Among 11 crystals that contain barium, one is sought whose mean nearest-neighbour distance equals 2.238 Å to within 0.020 Å. Candidates are calculated in turn with CHGNet 0.3.0, using the chgnet package. Known in advance for all candidates is the mean atomic mass, as listed here:

| candidate | mean atomic mass (u) |
|---|---|
| BaSrZnO3 (Imm2) | 56 |
| BaNaHfBiO6 (F-43m) | 64 |
| Ba3WO6 (R-3) | 69 |
| BaCu2Se2 (I4/mmm) | 84 |
| Ba2CuS3 (P-6) | 72 |
| Ba2TaBiO6 (C2/m) | 76 |
| BaCu2As2 (I4/mmm) | 83 |
| Ba2ZrTiO6 (P4/mmm) | 51 |
| Ba2CeCu3O7 (Pmmm) | 55 |
| BaZrFe2O6 (R3) | 44 |
| BaZrNi10 (P6/mmm) | 68 |

The choice follows a trend seen in earlier results for crystals that contain barium, in which a higher mean atomic mass mostly goes with a larger mean nearest-neighbour distance.

The first calculation concerns BaZrNi10, and the result is 2.481 Å. Since the value is too high, Ba2CeCu3O7 is calculated next, its mean atomic mass (55 u) being lower. The result is 2.123 Å. A straight line through the preceding two results points to a mean atomic mass of about 59 u. The candidate nearest this value is BaSrZnO3 (56 u), for which 2.248 Å is obtained. Its value lies within the tolerance, and this crystal is accordingly the one that was sought. The search required three runs.